Screening crystals of two elements by density

Here is the search for a density of 11.250 g/cm³, within 0.500 g/cm³, among 16 crystals of two elements. Each candidate was calculated in turn with HSE06 in the unnamed plane-wave code. The table gives the mean atomic mass, known beforehand, for each candidate.

```
candidate  structure  mean atomic mass (u)
IrS2          rutile                  85.4
VMo        CsCl type                  73.4
Fe3As          Pm-3n                  60.6
V3Co           Pm-3n                  52.9
Cu7Au          Fm-3m                  80.2
MoC        NiAs type                  54.0
Gd2O3          P-3m1                  72.5
VS2           rutile                  38.4
NbO2            Pa-3                  41.6
CdP2          Pna2_1                  58.1
Y2O3            Pnma                  45.2
NbRu            Cmmm                  97.0
PdPt          P4/mmm                 150.8
Pd5Sn            R32                 108.5
RuGe2         I4/mcm                  82.1
Pt3Re         I4/mmm                 192.9
```

For crystals of two elements, previous results suggest that the mean atomic mass and the density mostly rise together. Candidates with a higher mean atomic mass should therefore have a higher density, and I chose on that basis.

Gd2O3 came first and gave 8.467 g/cm³.

The value was below the target. Going to a higher mean atomic mass meant NbRu, at 97.0 u, which gave 10.359 g/cm³.

Drawing a straight line through the last two points suggests a mean atomic mass of roughly 108.5 u. The closest remaining candidate is Pd5Sn, at 108.5 u, which gave 11.531 g/cm³.

This one fits, and the search ended after three runs.